### Searching films that contain yttrium for a wanted ionisation energy

Here is the question. Which of these 11 films that contain yttrium has an ionisation energy of 6.36 eV, within 0.10 eV? We calculate the ionisation energy one candidate at a time, with PBE in CP2K 2026.2. All structures had already been relaxed with PBEsol. The values here were calculated on those structures.

First, the known values. Earlier calculations give each candidate's band gap, as listed here.

| candidate | crystal structure | film | band gap (eV) |
|---|---|---|---|
| YScN2(110) | P4/mmm | 4.7 Å | 0.34 |
| LaY3O6(010) | Cm | 3.7 Å | 2.76 |
| Y4TeSeC2(11-20) | – | 7 Å, Te at the surface | 0.70 |
| YScIn2N4(010) | Cm | 6.6 Å | 0.35 |
| YGaO3(001) | C2/m | 6.0 Å | 2.21 |
| YSc4InN6(110) | – | 9 Å, In at the surface | 0.46 |
| YNbO4(010) | C2/c | 10.9 Å | 3.45 |
| YSc2InN4(100) | I-4m2 | 6.9 Å | 0.89 |
| YAgTe2(100) | P-42_1m | 6.9 Å | 1.37 |
| LaYO3(010) | C2/m | 3.8 Å | 2.82 |
| YScInN3(110) | I4mm | 9.4 Å | 0.89 |

For films that contain yttrium, a larger band gap mostly goes with a higher ionisation energy. That is what earlier results show. So it guides which candidate we pick. Take YScIn2N4(010) first. It gives 4.09 eV. The value is below the target. Next comes a crystal with a larger band gap: YGaO3(001), at 2.21 eV. Its result is 6.40 eV. This meets 6.36 eV within the tolerance. So the search has found its crystal.